**In-plane stress of ReSeS (P-1) as a function of biaxial strain in the (001) plane**

For ReSeS (P-1), we look for the biaxial strain in the (001) plane that brings the in-plane stress to 2.791 GPa, to within 0.500 GPa, using PET-OMat-S+D3(BJ) calculations in UPET 0.3.1. Runs can be done only at -2, -1, +1 and +2 %, and at no other settings.

Run one is at +2 % and comes out at 5.163 GPa. +1 % comes next, because the value is too high and more stretching needs more tensile stress. This run gives 2.649 GPa.

This is close enough to 2.791 GPa, and the search ends. An interpolation between the runs puts the exact value of 2.791 GPa at about +1.06 %.